## Locating a desired value of density among crystals of two elements

Which of 12 crystals of two elements comes to a density of 9.041 g/cm³, within 0.200 g/cm³, was determined through successive r2SCAN calculations in VASP, one candidate per run. Each candidate's mean atomic mass, which is known in advance, appears in the following table.

```
candidate             mean atomic mass (u)
GaP (rock salt)                         50
Ga2O3 (Ia-3)                            37
Al2Re (P6_3/mmc)                        80
NiB (Cmcm)                              35
Re3C (Cmcm)                            143
Nb3Sb (Pm-3n)                          100
ZrCu (P4/nmm)                           77
Cu2Ge (antifluorite)                    67
WSb2 (I4/mcm)                          142
Lu2Zn17 (R-3m)                          77
Rh2P (antifluorite)                     79
AlCu (WC type)                          45
```

Among crystals of two elements, a higher mean atomic mass has in earlier results mostly gone with a higher density, which served as a guide in choosing the next candidate.

1. The search begins with NiB, which gives 7.308 g/cm³.
2. This is too low, so a crystal with a higher mean atomic mass is taken next: GaP, with a mean atomic mass of 50 u. It gives 4.993 g/cm³.
3. Against the general tendency, GaP lies further from the target, indicating that other factors besides the mean atomic mass play a part. As the value is below the target, Al2Re is chosen next for its higher mean atomic mass of 80 u, and it gives 8.151 g/cm³.
4. Too low a value calls for a higher mean atomic mass, so Nb3Sb, with 100 u, follows and gives 9.045 g/cm³.

Nb3Sb meets the target with 9.045 g/cm³, after four runs.